Which biaxial strain in the (0001) plane yields the wanted Drude plasma energy for Ti (hcp)

At what biaxial strain in the (0001) plane does Ti (hcp) have a Drude plasma energy of 3.92 eV, within 0.01 eV? PBEsol runs in Quantum ESPRESSO 7.5 are used to find out. At -1.6, -0.8, 0, +0.8 and +1.6 % a run is possible, and at no other setting.

A first calculation at 0 % returns 3.95 eV. The value exceeds the target. To find the direction, a second run is made at +1.6 %. Result: 3.97 eV. By a linear estimate, the target lies near -2.40 %. The next run uses the nearest setting, -1.6 %, and returns 3.87 eV. With the target bracketed by -1.6 % and 0 %, -0.8 % is tried next. Result: 3.92 eV. This lies within the tolerance. Done in four runs.